### Tuning the uniaxial stress of Cd2Sn2Te3Se (Pmm2) by varying the strain along [001] under uniaxial stress

The question is at which strain along [001] under uniaxial stress the uniaxial stress of Cd2Sn2Te3Se (Pmm2) reaches −1.39 GPa, within 0.10 GPa. I answered it with rev-vdW-DF2 calculations in VASP. We can run the calculations at -2.4, -1.2, +1.2 and +2.4 % and at no other setting.

The first run is at +2.4 % and gives 1.20 GPa. So far the value is too high. The next setting follows from the fact that more stretching needs more tensile stress, which points to −1.2 %. Its result is −0.66 GPa.

The straight line through the two most recent points crosses the target at about −2.6 %. Running at −2.4 %, the nearest option, gives −1.34 GPa. With this result inside the tolerance, the search is complete after three runs.